Runs with PBE in GPAW were used to locate the biaxial strain in the (100) plane at which the maximum atomic spin moment of CePtSi2 (Cmcm) equals 0.361 μB to within 0.004 μB. The set of possible settings is fixed: -1, -0.5, 0, +0.5 and +1 %.

A first calculation at 0 % returns 0.341 μB. Too low, and one result says nothing about the direction. The next run, at +1 %, gives 0.381 μB. A straight line through the last two runs reaches the target at about +0.50 %. The nearest available setting is +0.5 %, which gives 0.363 μB. That meets the target within the tolerance, and the search ends there.